We search for the pressure that brings the band gap of MgCdS2 (R-3m) to 2.046 eV. The tolerance is 0.006 eV. All runs use r2SCAN in VASP 6.6.1. Calculations can be done for 0, 4, 8 and 12 GPa and for no other setting.

The search begins with a run at 0 GPa, which gives 1.935 eV.
The first run at an extreme setting gave a value that was too low. This leaves settings on one side only. We therefore try 8 GPa. The result is 2.026 eV.
The value moved toward the target but did not reach it. A run further on, at 12 GPa, gives 2.057 eV.
The search ends without a match. Settings 8 GPa and 12 GPa are neighbours, and 2.046 eV falls between their results. Neither lies within the tolerance. Closest is 12 GPa, which gives 2.057 eV. Interpolating between the two results gives about 10.6 GPa.